**The minimum direct gap of crystals of space group P2_1: locating a crystal with a wanted value**

The question is which of 15 crystals of space group P2_1 has a minimum direct gap of 0.6 eV, within 0.1 eV. It is answered by calculating the minimum direct gap of the candidates one by one, with PBEsol in GPAW. Before the search is started, the known values of formation energy for the candidates are listed, taken from earlier calculations.

| candidate | formation energy (eV/atom) |
|---|---|
| Na5YSe2S2 | -1.275 |
| WTeO6 | -1.530 |
| ScNbO4 | -3.161 |
| Al2GaInSbAs3 | -0.263 |
| TiNbNO3 | -2.460 |
| ZrSiO4 | -2.953 |
| Ge5Sn | 0.105 |
| Co2SbAsSe2 | -0.390 |
| Cd3Te3O10 | -1.124 |
| SiGeAs2O | -0.521 |
| WMoO6 | -2.085 |
| Na5AlSe2S2 | -1.112 |
| Cd3Se3O10 | -0.979 |
| AlPO4 | -2.619 |
| SiGeP2O | -0.585 |

Among crystals of space group P2_1, a higher formation energy has mostly been found together with a smaller minimum direct gap in earlier results. The search is guided by this rule. First, Cd3Te3O10 is calculated, and a value of 2.2 eV is found. A higher formation energy should bring the value down, so Ge5Sn is chosen, with 0.105 eV/atom. Its result is 0.2 eV. The next candidate is chosen with a straight line through the last two results, which meets the target at a formation energy of about -0.141 eV/atom. This is closest to Al2GaInSbAs3 (-0.263 eV/atom), which gives 0.6 eV. With this crystal the target is reached, so no further candidates need to be calculated.